### Screening of crystals that contain oxygen for a target shear modulus

Target: a shear modulus of 89.0 GPa within 2.0 GPa, among 9 crystals that contain oxygen. Each candidate was calculated individually with SevenNet-l3i5+D3(BJ) using SevenNet 0.13.0. The table below lists the formation energy of each candidate as known from earlier calculations.

```
candidate           formation energy (eV/atom)
Mg2ZnO3 (P2_1/m)                         -2.35
Ba2Zr2Ti3O12 (R-3)                       -3.14
Zr2GeO6 (P-3m1)                          -2.59
HfO2 (P2_1/c)                            -3.63
Cd4SiSnO8 (P2/m)                         -1.54
Cu2GeSnO6 (R3)                           -1.14
Y3SbO6 (R3)                              -2.96
Cs3RbO2 (R-3m)                           -1.08
RbNaTa2O6 (P4/mmm)                       -2.66
```

The choice of candidates relied on earlier results for crystals that contain oxygen, in which the shear modulus is mostly lower where the formation energy is higher.

The search starts with Cd4SiSnO8, which gives 48.5 GPa. The result is too low. The next candidate, RbNaTa2O6, has a lower formation energy (-2.66 eV/atom) and gives 104.5 GPa. Linear estimate: a formation energy of about -2.35 eV/atom. Nearest remaining candidate: Mg2ZnO3, with -2.35 eV/atom. Result: 88.6 GPa. This crystal is the one sought, and the search ends after three runs.